**Pressure as a handle on the density of TaGaNi3Cu3 (Pmmm)**

Let's find, for TaGaNi3Cu3 (Pmmm), the pressure at which the density is 10.41 g/cm³, allowing 0.03 g/cm³ either way. The calculations are done with optB88-vdW in SIESTA 5.4.2. Our options for the calculation are 0, 4, 8 and 12 GPa. Any answer has to be one of these.

Starting with 8 GPa, the result is 10.60 g/cm³.

With the value too high, and given that pressure raises the density, the next setting to try is 0 GPa. It gives 10.15 g/cm³.

From a linear estimate based on the last two runs, the target should be near 4.6 GPa, so the next run is at 4 GPa, the nearest available, giving 10.40 g/cm³.

Here the result is inside the tolerance, and the search is done after three runs.